## Ge3N4 (P6_3/m): finding the biaxial strain in the (0001) plane that gives the wanted mean nearest-neighbour distance

Using WC in SIESTA, I searched for the biaxial strain in the (0001) plane at which Ge3N4 (P6_3/m) has a mean nearest-neighbour distance of 1.8300 Å, to within 0.0020 Å. The available runs cover -3.6, -2.4, -1.2 and 0 % and nothing in between.

I start at 0 % and get 1.8508 Å. At this point the value was too high, and it is known that stretching a crystal usually moves its atoms apart. Following that, I tried −2.4 %, which gave 1.8306 Å. This result meets the target within the tolerance, and two runs were enough.